Calculations with PBE in FLEUR are made one candidate at a time, to find which of 10 crystals of space group P-3m1 that contain selenium has a band gap of 0.35 eV, within 0.03 eV. Structural relaxation was done beforehand, with PBE+D3(BJ). Each candidate comes with a known mean atomic mass, shown in the following table.

\begin{tabular}{lr}
\hline
candidate & mean atomic mass (u) \\
\hline
Al2SeS & 41 \\
BiSe & 144 \\
TiSn3Se8 & 86 \\
MoSeS & 69 \\
NbWSe4 & 99 \\
Sn3Se2S4 & 71 \\
Mo2SeS3 & 61 \\
ReSeS & 99 \\
In2SeS & 85 \\
ZrSeS & 67 \\
\hline
\end{tabular}

Previous results offer a hint for crystals of space group P-3m1 that contain selenium: where the mean atomic mass is higher, the band gap is mostly smaller.

Starting with In2SeS, the calculation gives 0.56 eV. Above the target, then. Next in line is ReSeS, chosen for its higher mean atomic mass of 99 u, and it gives 0.00 eV. Joining the last two results with a straight line points to a mean atomic mass of roughly 90 u. That makes TiSn3Se8, with 86 u, the next choice. It returns 0.00 eV. In the end, no crystal turned up. Between 85 u and 86 u is where the mean atomic mass of the sought crystal ought to fall, according to both the rule behind the search and the values obtained so far, but every candidate not yet tried lies outside that band. The best near miss was In2SeS, at 0.56 eV.